The task is to find the biaxial strain in the (100) plane at which ZnCdO2 (P4/mmm) has a volume per atom of 11.872 Å³, to within 0.020 Å³, using calculations with PBEsol in VASP. For this task, the runs have been set up at 0, +1.2, +2.4 and +3.6 % and at no other settings.

At 0 %, where we start, the calculation gives 11.605 Å³.
Since the value is too low and stretching a crystal usually gives it more volume, there is no need to test settings on the other side. The next run, at +1.2 %, produces 11.741 Å³.
A linear estimate from the last two runs puts the target at roughly +2.4 %. The nearest setting available is +2.4 %, which gives 11.884 Å³.
That is close enough to the target of 11.872 Å³, and the search stops after three runs.